Using UPET with PET-OMat-S, we vary the strain along [100] under uniaxial stress for ScAlN2 (P4/mmm) until its uniaxial stress comes to 3.566 GPa, within 0.800 GPa. We can run the calculation at -2, -1, +1 and +2 %, but not at any other setting.

The search begins at −1 %, which gives −4.350 GPa.

So far the result is too low. It is known that more stretching needs more tensile stress. This points to +2 % as the next setting, which yields 7.719 GPa.

A straight line through the last two runs reaches the target at about +1.0 %. The nearest available setting is +1 %, which gives 3.913 GPa.

With this, the target is met and the search is complete.